Which of 10 crystals of space group P3m1 has a density of 21.9 g/cm³, within 0.2 g/cm³? Calculations with PBE in the unnamed plane-wave code, one candidate at a time, can find out.

Each candidate comes with a known mean atomic mass, shown in the following table.

| candidate | mean atomic mass (u) |
|---|---|
| La3YO6 | 60.16 |
| CoH4 | 12.59 |
| SiBi2Te5 | 135.51 |
| Zn4Se3S | 66.31 |
| Mg4Se | 35.24 |
| Ir | 192.22 |
| Cd3HgS4 | 83.26 |
| Hf3SnS8 | 75.89 |
| AlRuN | 47.35 |
| Mg2CdSe3 | 66.32 |

For crystals of space group P3m1, earlier calculations suggest that the density is mostly higher when the mean atomic mass is higher. The choice of candidates follows that trend. To begin, Hf3SnS8 is calculated. Its density is 4.7 g/cm³. Below the target, then. Next in line is Ir, chosen for its higher mean atomic mass of 192.22 u, and it gives 22.0 g/cm³. This crystal fits, and the search ends here.